The task is to find the biaxial strain in the (100) plane at which GaInO3 (Cm) has a strain normal to the plane of 2.815 %. A result within 0.500 % counts. We use PBE in VASP. Our choice is limited to -3, -1.5, +1.5 and +3 %. Any other setting is outside what we can compute.

First try: −3 %. This gives 5.529 %. So far the value is too high. Since a crystal that is stretched in a plane usually gets thinner across it, the search moves to +1.5 %. That run gives −2.397 %. Draw a straight line through the last two runs. It reaches the target at about −1.5 %. The nearest available setting is −1.5 %. It gives 2.631 %. That meets the tolerance. No further runs are needed.

Here is the full list of runs. The order is the order of calculation.

```json
[
  {"strain (%)": -3, "normal strain (%)": 5.529},
  {"strain (%)": 1.5, "normal strain (%)": -2.397},
  {"strain (%)": -1.5, "normal strain (%)": 2.631}
]
```